### Finding a crystal with a set refractive index among crystals of four elements

Task: among 15 crystals of four elements, find one with a refractive index of 2.49 ± 0.03. Each candidate is calculated separately with PBEsol in VASP 6.6.1. Earlier calculations give the following minimum direct gaps for the candidates.

| candidate | minimum direct gap (eV) |
|---|---|
| LaScAl2O6 (P4/mmm) | 2.195 |
| Zr2HfTiO8 (I-4) | 3.483 |
| NaLiAl2O4 (C222_1) | 4.055 |
| Mg4TiSnO8 (P2/m) | 2.819 |
| Ba2TaSbO6 (R-3) | 1.671 |
| CsCdP3O6 (R3) | 3.276 |
| AlGaIn2O6 (R-3) | 1.972 |
| Ta2NbSbO10 (Pm) | 2.223 |
| KGaSnO4 (P6_3) | 2.399 |
| Ca3AsPO8 (R3m) | 4.368 |
| HfSnN2F2 (P-4m2) | 1.724 |
| Li4BN2Cl (P4/mmm) | 2.599 |
| Cs2LiAgCl4 (P4mm) | 3.296 |
| CsCdN3O6 (R3) | 2.282 |
| LuGaIn2O6 (P-6m2) | 1.469 |

Guide for the choice: in earlier results for crystals of four elements, the refractive index was mostly lower where the minimum direct gap was larger.

First run: LaScAl2O6, giving 2.36. Since that is too low, HfSnN2F2, with a smaller minimum direct gap of 1.724 eV, is next. Result: 2.48. This crystal is the one sought, and the search ends here.